Finding a crystal with a given shear modulus among crystals of space group P1

We seek a crystal among 14 crystals of space group P1 with a shear modulus of 41.0 GPa, within 3.0 GPa. The shear modulus is computed for one candidate at a time. The calculations use PET-OMat-S in UPET 0.3.1.

The table gives the volume per atom for each candidate. These values come from earlier calculations.

```
candidate,volume per atom (Å³)
Al2Ga2Se3S3,24.5
YSc2GaN4,12.3
Ba4SnPb3S8,31.8
Zn4Si2GeSnN8,11.6
SiGe2Pb,27.1
Al7Sb2As2P3,24.0
Zn3CdHg2S6,23.2
Al3In2BN6,11.1
TaVMoO8,13.8
Sr4Ca2Li3Pt3,31.2
Mg4ZrSi2SnN8,12.6
Ga6Sb2AsP3,24.1
Mg3Si2Ge2SnN8,12.2
Y2AlGa3N6,13.3
```

The choice rests on earlier results for crystals of space group P1. There, a larger volume per atom mostly comes with a lower shear modulus. First candidate: Zn4Si2GeSnN8, with a shear modulus of 93.2 GPa. This is too high. So a crystal with a larger volume per atom comes next. That is Al7Sb2As2P3, with a volume per atom of 24.0 Å³. It gives 38.5 GPa. This crystal is the one we were looking for. The search ends.